# Screening crystals of three elements for a target minimum direct gap

The question is which of 8 crystals of three elements has a minimum direct gap of 2.881 eV, within 0.070 eV. I answer it by calculating the candidates one after another with HSEsol in the unnamed code. Before these calculations, the structures had been relaxed with PBE+D3(BJ).

For every candidate I already have the mean atomic mass, given in this table.

| candidate | structure | mean atomic mass (u) |
|---|---|---|
| InCuCl4 | P2/m | 53 |
| NaInBr4 | P3m1 | 76 |
| YCuCl4 | P2/m | 49 |
| HfTiS4 | P-3m1 | 59 |
| AlCuCl4 | P2/m | 39 |
| CeSO | P3m1 | 63 |
| ZrSeS | P-3m1 | 67 |
| GaCuCl4 | P2/m | 46 |

To choose the next candidate, I relied on earlier results for crystals of three elements: in these, a higher mean atomic mass mostly comes with a smaller minimum direct gap.

The first calculation, for NaInBr4, gives 0.422 eV.

The value is below the target. I therefore chose YCuCl4, with its lower mean atomic mass of 49 u, and got 2.881 eV.

With this result, I have found the crystal I was looking for, after two runs.